### Finding the pressure that gives MgCd2Sn3O6 (P4mm) a target volume per atom

Runs with PBE+D3(BJ) in VASP are used to find the pressure at which the volume per atom of MgCd2Sn3O6 (P4mm) equals 15.6 Å³ within 0.1 Å³. Calculations are available only at the following settings: 0, 1.5, 3 and 4.5 GPa.

At 0 GPa, the result is 16.3 Å³.

The value so far is too high. Since pressure lowers the volume per atom, the next run moves to 3 GPa, which gives 15.1 Å³.

The linear estimate from the last two runs is about 1.8 GPa. We take 1.5 GPa, the nearest setting available, and obtain 15.6 Å³.

Here the result meets the tolerance, and the search ends.

All runs from this section are collected in the following table in the order they were carried out.

```
pressure (GPa),volume per atom (Å³)
0,16.3
3,15.1
1.5,15.6
```